# Finding the share of Tl replaced by In that gives CsTlI2 (P-3m1) a chosen density

The share of Tl replaced by In is adjusted until the density of CsTlI2 (P-3m1) lies within 0.03 g/cm³ of 4.25 g/cm³. Each run uses PBE as implemented in SIESTA 5.4.2. Each calculation must use one of the settings 0, 25, 50, 75 and 100 %. Settings outside this list are not available.

A first calculation is made at 0 %. It yields 4.73 g/cm³. The first run was made at an extreme setting. Its result was too high. This left only the settings on one side as candidates. The next choice was 25 %, which gave 4.56 g/cm³. The last two runs suggest, by a linear estimate, a setting of about 71 %. The closest available one is 75 %. It gives 4.23 g/cm³. The run at 75 % gives 4.23 g/cm³, which meets the target. In total, three runs were needed.